## A search among crystals that contain niobium for a wanted value of maximum zone-centre phonon frequency without LO shift

Which of the 12 crystals that contain niobium has a maximum zone-centre phonon frequency without LO shift within 20 cm⁻¹ of 767 cm⁻¹? I calculated the candidates in turn with PBE, using VASP.

Earlier calculations provide the mean nearest-neighbour distance for every candidate, as shown in the following table.

| candidate | mean nearest-neighbour distance (Å) |
|---|---|
| Li2NbPO6 (R3) | 1.820 |
| NbP (WC type) | 2.545 |
| NbIr3 (Cu3Au type) | 2.773 |
| Ti7Nb (Im-3m) | 2.817 |
| NbNO (I4_1md) | 1.939 |
| NbMoN2 (P4/mmm) | 2.197 |
| NbAu3Se4 (P-43m) | 2.554 |
| TiNbCN (P4/mmm) | 2.187 |
| LiNbTeO6 (R3) | 1.935 |
| SrNbAsO6 (P312) | 1.966 |
| NbW2Si6 (C2/m) | 2.643 |
| LuNbO4 (P-4m2) | 2.076 |

The choice of the next candidate is guided by earlier results for crystals that contain niobium, in which a larger mean nearest-neighbour distance mostly coincided with a lower maximum zone-centre phonon frequency without LO shift.

1. The first candidate is NbP, with a calculated maximum zone-centre phonon frequency without LO shift of 359 cm⁻¹.
2. Since the result is below the target, I chose a crystal with a smaller mean nearest-neighbour distance, namely LiNbTeO6 (1.935 Å), which gave 845 cm⁻¹.
3. A linear estimate from the last two points places the target near a mean nearest-neighbour distance of 2.033 Å. The closest remaining candidate is LuNbO4, at 2.076 Å, which yielded 621 cm⁻¹.
4. A linear estimate from the last two results points to a mean nearest-neighbour distance near 1.984 Å. The closest remaining candidate is SrNbAsO6, at 1.966 Å, which gives 710 cm⁻¹.
5. Draw a straight line through the last two points. It reaches the target at a mean nearest-neighbour distance of roughly 1.896 Å. NbNO, at 1.939 Å, is the closest match left. It gives 766 cm⁻¹.

That matches the target of 767 cm⁻¹, so this crystal is the one looked for.